The task is to find, among 12 crystals of three elements, one whose band gap is 3.477 eV within 0.100 eV. Calculations use PBE+D3(BJ) in CP2K 2026.2, one crystal at a time. Before these calculations, each structure was relaxed with PBEsol. The candidates and their known mean atomic masses:

| candidate | mean atomic mass (u) |
|---|---|
| InAlSb2 (P-6m2) | 96.3 |
| BaNaBi (P-62m) | 123.1 |
| In6Au2Sn (P-3m1) | 133.5 |
| Ba2ZnN2 (I4/mmm) | 73.6 |
| Mg3ZnO4 (P4/mmm) | 25.3 |
| Al8As7P (P3m1) | 48.2 |
| LaAlO3 (cubic perovskite) | 42.8 |
| MgSiN2 (I-42d) | 20.1 |
| Mg3CdH8 (Cmmm) | 16.1 |
| BaSnO3 (cubic perovskite) | 60.8 |
| SiGe5N8 (Pm) | 35.9 |
| AlCuO2 (P3m1) | 30.6 |

Among crystals of three elements, a higher mean atomic mass has mostly gone with a smaller band gap in earlier results, and the choice follows this.

The first candidate is BaSnO3. Its band gap comes out at 0.717 eV.

Too low, so next is MgSiN2, with its lower mean atomic mass (20.1 u). It comes out at 3.535 eV.

This crystal is the one looked for, found after two runs.